## Selection of crystals of three elements by mean nearest-neighbour distance

The aim is to identify, among 16 crystals of three elements, a crystal whose mean nearest-neighbour distance is 2.49 Å within 0.03 Å. Calculations with PBE+D3(BJ) in VASP 6.6.1 are performed on one candidate at a time. The mean atomic mass of each candidate is already known and is listed in the following table.

| candidate | mean atomic mass (u) |
|---|---|
| SiGeP2 (P3m1) | 40.7 |
| VBiS4 (P2/m) | 64.7 |
| TiBrCl3 (P1) | 46.8 |
| VWSe4 (P-3m1) | 91.8 |
| AlB5Sb6 (Amm2) | 67.6 |
| Al2BiAs (R3m) | 84.5 |
| MgSnO2 (Cm) | 43.8 |
| CdSnO2 (P4mm) | 65.8 |
| AgS2N (Imm2) | 46.5 |
| NbBiBr8 (C2/m) | 94.1 |
| MoSeS (C2/m) | 69.0 |
| TaSnS4 (P2/m) | 71.3 |
| In4P3Cl3 (P-1) | 65.9 |
| InB6P7 (Fmm2) | 28.3 |
| InTlSe3 (R3m) | 111.2 |
| Ti2TeSe3 (P-3m1) | 76.7 |

Among crystals of three elements, previous calculations indicate that a higher mean atomic mass generally accompanies a larger mean nearest-neighbour distance. The search is directed accordingly. The search begins with MgSnO2, for which the calculation gives 2.05 Å. Since the value falls short of the target, the search turns to a crystal with a higher mean atomic mass, namely Al2BiAs (84.5 u). The result is 2.54 Å. Joining the last two results by a straight line indicates a mean atomic mass of roughly 80.3 u for the target. The nearest remaining candidate is Ti2TeSe3 (76.7 u), which gives 2.59 Å. The calculation for Ti2TeSe3 departs from the target rather than approaching it. This indicates that other factors besides the mean atomic mass play a part. The search goes on. As the result is too high, MoSeS is chosen next, its mean atomic mass of 69.0 u being lower. It produces 2.44 Å. The last two results, taken along a straight line, suggest a mean atomic mass near 71.6 u. Among those not yet calculated, TaSnS4 comes closest at 71.3 u. Its result is 2.49 Å. The result matches the target of 2.49 Å, so this crystal is the one sought, found after five runs.